I searched for the pressure that gave RuGe (P2_13) a lattice parameter a of 4.876 Å within 0.003 Å, calculating each setting with PBE in GPAW. I was limited to runs at 0, 1.5, 3 and 6 GPa, so no intermediate settings were tried.

I started at 0 GPa, which gave 4.888 Å.

Since pressure usually shortens the lattice parameters and the current value was too high, the next run went to 3 GPa. That run gave 4.861 Å.

A linear estimate from the previous two points gave about 1.3 GPa. I ran the nearest available setting, 1.5 GPa, which gave 4.874 Å.

The result was within the tolerance, which ended the search after three runs.